Using PBEsol in Quantum ESPRESSO, we search for the share of O replaced by N at which the lattice parameter a of ZnO (wurtzite) equals 3.2250 Å within 0.0020 Å. You can only run the calculation at the following settings: 0, 5.56, 12.5 and 25 %.

We start at 12.5 % and get 3.2187 Å. This value is below the target. With only one point, the direction is not yet clear, so we try 25 % next and get 3.1913 Å. The last step went the wrong way, so the next run is on the other side, at 0 %. It gives 3.2314 Å. The linear estimate from the last two runs is about 4.0 %. Of the available settings, 5.56 % is nearest. It gives 3.2239 Å. This is within the tolerance, so the search ends here.